Search for the pressure that brings the change in volume per atom of TiTaNb2N4 (P4/mmm) to −0.93 %, within 0.07 %, using PET-OMat-S calculations in UPET. Calculations are limited to the settings 1.5, 3, 4.5 and 6 GPa.

The first calculation, at 1.5 GPa, comes out at −0.50 %. An end setting was used first and its value is too high. Only one side is left to search, and 3 GPa comes next, with −0.98 %. −0.98 % at 3 GPa meets the target of −0.93 %. Done in two runs. Interpolated between runs: −0.93 % exactly at roughly 2.84 GPa.